Target: a density of 4.90 g/cm³ ± 0.02 g/cm³ for NbAl3 (I4/mmm), by adjusting the pressure. Calculations: PET-MAD-S 1.6, UPET 0.3.1. Runs are only possible at the settings 0, 5, 10 and 15 GPa.

A first run at 0 GPa yields 4.58 g/cm³. Pressure raises the density. With the value so far too low, the search continues at 5 GPa, which yields 4.76 g/cm³. A linear estimate from the last two points puts the target near 8.9 GPa. We run at 10 GPa, the closest setting, and get 4.91 g/cm³. With this result inside the tolerance, the search is complete.